**Screening crystals of space group Cm that contain tin by mean nearest-neighbour distance**

Sought is a crystal among 12 crystals of space group Cm that contain tin whose mean nearest-neighbour distance lies within 0.03 Å of 2.50 Å. Calculations use PBE in VASP, one candidate after another. Known in advance is the mean atomic mass of every candidate:

\begin{tabular}{lr}
\hline
candidate & mean atomic mass (u) \\
\hline
Si4GeSn3 & 67.6 \\
Si6Ge3Sn2C & 53.0 \\
SiSnC & 52.9 \\
In3CuSn & 105.3 \\
MgSn3PbTe2Se3 & 108.0 \\
MgSn4Se2S3 & 75.3 \\
MgZnSn2O6 & 42.3 \\
InNi3Sn3 & 92.4 \\
Si7Ge2Sn3C2 & 51.6 \\
Si4GeSnC4 & 35.2 \\
CdSn2O3 & 66.3 \\
Si2Ge2SnC & 55.4 \\
\hline
\end{tabular}

Since earlier results for crystals of space group Cm that contain tin mostly pair a higher mean atomic mass with a larger mean nearest-neighbour distance, this trend directs the search. For In3CuSn, the first candidate, the calculation gives 2.97 Å. The result lies above the target, so Si4GeSn3, whose mean atomic mass is lower at 67.6 u, is tried. It gives 2.50 Å. That matches the target of 2.50 Å, and the search stops after two runs.